The task is to find a crystal with a formation energy of -0.559 eV/atom, within 0.060 eV/atom, among 8 crystals of space group R-3m that contain sulfur. The formation energy of each candidate is computed separately with PBE in CP2K 2026.2.

Known values of the mean atomic mass for the candidates are as follows.

| candidate | mean atomic mass (u) |
|---|---|
| KYS2 | 48.0 |
| HgSn3S4 | 85.6 |
| Al2Tl2SO3 | 67.8 |
| MgCdS2 | 50.2 |
| Mg6ZnS7 | 31.1 |
| CrAuS2 | 78.3 |
| Li2Pd3Se8S | 71.2 |
| HgPbS2 | 118.0 |

For crystals of space group R-3m that contain sulfur, earlier results indicate that the formation energy is mostly higher where the mean atomic mass is higher. The choice of candidates follows this trend. Start with Al2Tl2SO3. The result is -1.771 eV/atom. The result falls short of the target. We therefore choose HgPbS2, whose mean atomic mass is higher (118.0 u), and obtain -0.239 eV/atom. The result exceeds the target. We therefore choose HgSn3S4, whose mean atomic mass is lower (85.6 u), and obtain -0.303 eV/atom. This result is too high. A crystal with a lower mean atomic mass is tried next. That is CrAuS2, with a mean atomic mass of 78.3 u. It gives -0.599 eV/atom. The result meets the target of -0.559 eV/atom, so this is the crystal that was looked for.